The task is to find the strain along [010] under uniaxial stress at which Ti3MoN2 (Imm2) has a volume per atom of 12.142 Å³, within 0.010 Å³. I use PBEsol calculations in VASP 6.6.1 for it. The available runs cover -1.5, -0.75, 0, +0.75 and +1.5 %, with nothing in between.

I start at 0 % and get 12.192 Å³. At this point the result is too high, and stretching a crystal usually gives it more volume. That points to -1.5 %, and the run there gives 12.092 Å³. A straight line through the last two results points to about -0.75 %. I run -0.75 %, the closest setting available, and it gives 12.142 Å³. It falls within the tolerance, which ends the search after three runs.